Let's search 9 crystals of space group C2/m for one whose band gap comes to 2.99 eV, within 0.20 eV, calculating one candidate at a time with PBEsol in the unnamed code.

We can write down the formation energy for each candidate, since earlier calculations already give it:

```
candidate,formation energy (eV/atom)
ThZr2O6,-3.59
W5Mo3N8,-0.47
Mg2Ge3,-0.03
La2ScInO6,-3.07
La2ScAlO6,-3.49
La2ScGaO6,-3.18
Pb2SO5,-1.45
WMo7N8,-0.56
Pb2TeSe,-0.44
```

So for crystals of space group C2/m, earlier results say the formation energy and the band gap mostly move in opposite directions. A higher formation energy tends to mean a smaller band gap, and we pick on that basis.

The first candidate is La2ScGaO6, and it gives 4.06 eV. That is too high, so a crystal with a higher formation energy comes next: La2ScInO6, with a formation energy of -3.07 eV/atom. It gives 4.20 eV. That didn't go as expected. With La2ScInO6 we landed further from the target, so clearly the formation energy isn't all that matters. Since the value is too high, we try Pb2SO5, whose formation energy is higher at -1.45 eV/atom. The result is 3.11 eV. That matches 2.99 eV, so the search ends here after three runs.